Searching crystals of three elements for a target density

In this example we search 10 crystals of three elements for a density of 7.4 g/cm³, allowing 0.3 g/cm³, and we calculate the density of one candidate at a time with HSE06 in VASP.

The table below lists the mean atomic mass of every candidate, which is known in advance.

| candidate | mean atomic mass (u) |
|---|---|
| AlBiO3 (R3c) | 57 |
| MgZnS2 (Pmc2_1) | 38 |
| ScInN2 (P4/nmm) | 47 |
| GaIn6As7 (R3) | 92 |
| Li2HfN2 (P-3m1) | 44 |
| LaGaO3 (cubic perovskite) | 51 |
| ScInS2 (R-3m) | 56 |
| Co2RuMo (P4/mmm) | 79 |
| Al2PtIr (Heusler) | 110 |
| Ca4H7F (P-43m) | 16 |

Within crystals of three elements, earlier results show that a higher density is mostly found together with a higher mean atomic mass, and we let this guide the choice.

Beginning with MgZnS2, we find a density of 3.0 g/cm³.

As the last result is too low, we pick AlBiO3, whose mean atomic mass of 57 u is higher, and find 8.5 g/cm³.

A straight line through the last two results puts the target at a mean atomic mass of about 53 u. Of the crystals left, LaGaO3 comes nearest, with 51 u, and it gives 7.3 g/cm³.

That falls within the tolerance, so the search ends here with this crystal after three runs.